The maximum zone-centre phonon frequency without LO shift of NbP (I4_1md) as we varied the biaxial strain in the (100) plane

What we set out to find was the biaxial strain in the (100) plane that brought the maximum zone-centre phonon frequency without LO shift of NbP (I4_1md) to 418.08 cm⁻¹ within 2.00 cm⁻¹, using PET-MAD-S 1.6+D3(BJ) calculations in UPET 0.3.1. Only the settings -4.5, -3, -1.5 and 0 % are admissible for the calculations.

We started at 0 % and got 371.50 cm⁻¹.

That first run, at the outermost setting, gave a value that was too low. Nothing lay past it, so we went the other way to -3 %, and the result was 397.93 cm⁻¹.

The linear estimate from the last two runs put the target at about -5.3 %, so we went to -4.5 %, the nearest available setting. That gave 417.07 cm⁻¹.

That fell inside the tolerance, and we were done after three runs.